# The biaxial strain in the (0001) plane at which CsBiF6 (R-3) attains a given volume per atom

A search was made for the biaxial strain in the (0001) plane at which the volume per atom of CsBiF6 (R-3) equals 20.95 Å³ to within 0.03 Å³, using PBE as implemented in VASP. Only the settings -1, -0.5, 0, +0.5 and +1 % can be examined, as the runs are restricted to these values.

The value obtained at +1 %, the starting point, is 21.13 Å³. It is known that stretching a crystal usually gives it more volume. As the result so far was too high, the search continued with 0 %, yielding 20.79 Å³. The straight line connecting the two latest results crosses the target at about +0.47 %, and the nearest available choice, +0.5 %, gives 20.95 Å³. This is close enough to the target of 20.95 Å³, and the search ended after three runs.